### Ge4TeSeS2 (Pm): the biaxial strain in the (001) plane that gives the wanted minimum direct gap

The aim is a minimum direct gap of 1.23 eV for Ge4TeSeS2 (Pm), within 0.01 eV. The biaxial strain in the (001) plane required is searched for with GLLB-SC in GPAW 26.7.0. Relaxation of the structures had been carried out beforehand with rev-vdW-DF2. Calculations are available for 0, +1, +2 and +3 % only.

The search is started at 0 %, which gives 1.19 eV. Since the value at the extreme setting was already too low, the search is limited to the settings on one side. +2 % is tried next and gives 1.33 eV. Linear estimation from the last two results gives about +0.6 %. At +1 %, the nearest setting available, 1.25 eV is obtained. The results for the neighbouring settings 0 % and +1 % bracket the target of 1.23 eV, and no setting in between is available. Neither is within the tolerance. +1 % is closest, with 1.25 eV. By linear interpolation the target corresponds to about +0.7 %.